## GaS (single layer): mean nearest-neighbour distance as controlled by share of S replaced by Te

Using PW91 in GPAW, the share of S replaced by Te was adjusted from run to run to bring the mean nearest-neighbour distance of GaS (single layer) to 2.37 Å, within 0.01 Å. The available settings are limited to 0, 25, 50, 75 and 100 %.

Run 1 is at 100 % and gives 2.58 Å. The first run used a setting at one end of the available range, and its value was too high. Only settings on one side therefore remain, and the next is 75 %, which gives 2.53 Å. The last step went in the right direction but not far enough, so the next run is at 50 %, further on. It gives 2.46 Å. On a straight-line estimate the target falls at about 18 %, so the next run is at the nearest setting, 25 %. It gives 2.42 Å. Still short of the target, though heading the right way. Continuing to 0 % gives 2.37 Å. The value is accepted, being within the tolerance, and the search ends.